This brief records a search among 12 crystals of two elements for a band gap of 1.37 eV (tolerance 0.10 eV). Each candidate is calculated in turn with VASP at the r2SCAN+D3(BJ) level. For each candidate, the mean nearest-neighbour distance has already been calculated. These values are as follows.

```
candidate,mean nearest-neighbour distance (Å)
In2Te3 (Cmc2_1),2.814
LaCd4 (I4/mmm),2.922
SnTe2 (P6_3mc),2.961
SnSe2 (P6_3mc),2.710
AlSb (wurtzite),2.662
SiP (R-3m),2.255
SiP2 (Pbam),2.241
CS2 (Pbcn),1.547
CaTe (rock salt),3.172
SbP5 (Cm),2.277
SiTe2 (C2/c),2.523
HS (P4_12_12),1.354
```

Earlier results for crystals of two elements show that those with a larger mean nearest-neighbour distance mostly have a smaller band gap. This relation guides the choice of the next candidate.

The first candidate is In2Te3, with a band gap of 0.47 eV.

The last value being too low, SiTe2 follows, with a smaller mean nearest-neighbour distance of 2.523 Å. It returns 0.54 eV.

Since the value falls short of the target, the next candidate has a smaller mean nearest-neighbour distance. This is SiP2 (2.241 Å), which yields 1.35 eV.

This crystal therefore meets the requirement, and the search concludes after three runs.